The task is to find, among 16 crystals that contain zinc, a crystal whose volume per atom is 20.96 Å³ to within 0.60 Å³. Each candidate is calculated separately using VASP 6.6.1 with r2SCAN+D3(BJ). The mean atomic mass of each candidate is already known and is listed below.

| candidate | mean atomic mass (u) |
|---|---|
| ZnTe (wurtzite) | 96.49 |
| ZnCdO2 (P3m1) | 52.45 |
| ZnHgSe2 (P-3m1) | 105.98 |
| ZnSnN2 (P-6m2) | 53.03 |
| ZnGeO3 (R3m) | 37.20 |
| ZnSnO3 (R32) | 46.42 |
| ZnSe (NiAs type) | 72.18 |
| TiZnAs2S8 (C2) | 43.30 |
| MgZnSn2O4 (P4mm) | 48.89 |
| ZnAg2SiH8 (P3m1) | 26.44 |
| Zn4Te3Se (Pmm2) | 90.41 |
| MgZnSe2 (P3m1) | 61.91 |
| ZnSn5O6 (P4mm) | 62.91 |
| Mg2ZnAs2 (P3m1) | 52.77 |
| ZnCdBr2Cl2 (Cm) | 68.08 |
| Zn2SeS (P-4m2) | 60.45 |

I used a trend from earlier results for crystals that contain zinc. Those with a higher mean atomic mass mostly also have a larger volume per atom. First I calculated ZnCdBr2Cl2, and the volume per atom is 24.97 Å³. The value is above the target. I therefore chose Mg2ZnAs2, with its lower mean atomic mass of 52.77 u, and got 19.51 Å³. Drawing a straight line through the two latest results suggests a mean atomic mass of roughly 56.84 u. The closest remaining crystal is Zn2SeS, at 60.45 u, which yields 20.76 Å³. This is the crystal I was looking for, so the search ends after three runs.